# Search for a target volume per atom among crystals that contain sulfur

Among 10 crystals that contain sulfur, we searched for one with a volume per atom of 17.90 Å³ to within 0.50 Å³. Each candidate was calculated in turn with MACE-MPA-0 as implemented in MACE 0.3.16. For all candidates, the mean atomic mass is known in advance, as listed below.

```
candidate    structure  mean atomic mass (u)
Mg3ZnS4           C2/m                  33.3
CaS           P6_3/mmc                  36.1
Cd5SeS4           Imm2                  76.9
SrPbS2O8        Pmc2_1                  40.6
Zn6TeSeS4           R3                  60.6
CuS                R3m                  47.8
HgS           wurtzite                 116.3
BaHfS3            P3m1                  82.4
Cd2PbS3           Imm2                  88.0
Rb2Sr8Si3S5       Fmm2                  62.0
```

In earlier results for crystals that contain sulfur, crystals whose mean atomic mass is higher mostly have a larger volume per atom. We rely on this trend when selecting candidates.

Cd2PbS3 was calculated first and gave a volume per atom of 29.24 Å³. Since the value was above the target, we chose a crystal with a lower mean atomic mass. The choice was CaS, at 36.1 u, which gave 28.71 Å³. With the result above the target, we turned to Mg3ZnS4, whose mean atomic mass of 33.3 u is lower. It yielded 17.43 Å³. It is therefore the crystal that was looked for. The search required three runs.